# Finding a crystal with a wanted maximum gap near the Fermi level among tin-doped crystals

The task is to pick from 14 tin-doped crystals the one whose maximum gap near the Fermi level is 0.83 eV, to within 0.08 eV. Each candidate in turn is calculated with PBEsol, using the unnamed code. Earlier calculations give the distance to the site's neighbours of each candidate:

| candidate | crystal structure | defect | mean distance to neighbours (Å) |
|---|---|---|---|
| YAlGaInO6 | R3 | Sn-doped, cell of 40 atoms | 2.24 |
| Na2Al3AgO6 | C2/m | Sn-doped, cell of 48 atoms | 2.08 |
| LuGaO3 | P6_3cm | Sn-doped, cell of 30 atoms | 2.25 |
| AlCu2BS4 | I-4 | Sn-doped, cell of 32 atoms | 2.54 |
| Al8SbAs7 | C2 | Sn-doped, cell of 32 atoms | 2.70 |
| SrSiO3 | cubic perovskite | Sn-doped, cell of 40 atoms | 2.00 |
| Al5Ga3AsP7 | R3m | Sn-doped, cell of 48 atoms | 2.53 |
| Pb3O4 | Pbam | Sn-doped, cell of 28 atoms | 2.12 |
| ZrO2 | Pca2_1 | Sn-doped, cell of 24 atoms | 2.15 |
| ScSbTe2Se | – | Sn-doped, sheet, cell of 35 atoms | 2.88 |
| BaLaAlS4 | P2_1/m | Sn-doped, cell of 28 atoms | 2.47 |
| Sc2GaInO6 | R3 | Sn-doped, cell of 40 atoms | 2.11 |
| Mg2TaN3 | C2/m | Sn-doped, cell of 36 atoms | 2.18 |
| YGaO3 | P6_3cm | Sn-doped, cell of 30 atoms | 2.12 |

Earlier results on tin-doped crystals show distance to the site's neighbours and maximum gap near the Fermi level moving in opposite directions in most cases. So a larger distance to the site's neighbours points to a smaller maximum gap near the Fermi level.

First comes Sn-doped SrSiO3, with a result of 2.54 eV.

The value is too high. Next comes Sn-doped Al5Ga3AsP7, whose distance to the site's neighbours is larger, at 2.53 Å. It gives 1.12 eV.

The last two results, joined by a straight line, point to a distance to the site's neighbours of about 2.64 Å. Nearest among the remaining crystals is Sn-doped Al8SbAs7, with 2.70 Å. Its result is 1.09 eV.

Since the value is too high, the next candidate has a larger distance to the site's neighbours. That is Sn-doped ScSbTe2Se, with 2.88 Å. Its result is 0.88 eV.

This crystal fits. No further candidate is needed.